For BaMg2Bi2 (P-3m1), the share of Bi replaced by As is varied until the maximum zone-centre vibration frequency comes to 246 cm⁻¹ within 2 cm⁻¹. Runs use VASP with PBEsol. The available settings are 0, 25, 50, 75 and 100 %. Runs at other settings are not possible.

A first run at 25 % yields 259 cm⁻¹.

This is too high, and one run does not show which way to go, so a second run is made at 50 %. It gives 274 cm⁻¹.

The linear estimate from the last two runs is about 3 %. The next run uses the nearest available setting, 0 %, and gives 246 cm⁻¹.

The result lies within the tolerance of the target, and the search stops after three runs.

The following table gives every run in order of execution.

```
share replaced (%),max. vibration at Γ (cm⁻¹)
25,259
50,274
0,246
```